## Search over strain along [0001] under uniaxial stress for a target maximum zone-centre phonon frequency without LO shift of AlN (wurtzite)

At which strain along [0001] under uniaxial stress does the maximum zone-centre phonon frequency without LO shift of AlN (wurtzite) reach 736.7 cm⁻¹, within 1.0 cm⁻¹? Calculations with LDA in VASP 6.6.1 are used to find it. No settings other than -1.6, -0.8, 0, +0.8 and +1.6 % can be run.

At 0 %, the result is 731.2 cm⁻¹. Too low. To find the direction, a second run follows at +1.6 %, giving 719.6 cm⁻¹.

A linear estimate from the last two runs puts the target near -0.76 %. The next run is at -0.8 %, the closest setting available, and gives 736.3 cm⁻¹. This matches the target within tolerance. Three runs in total.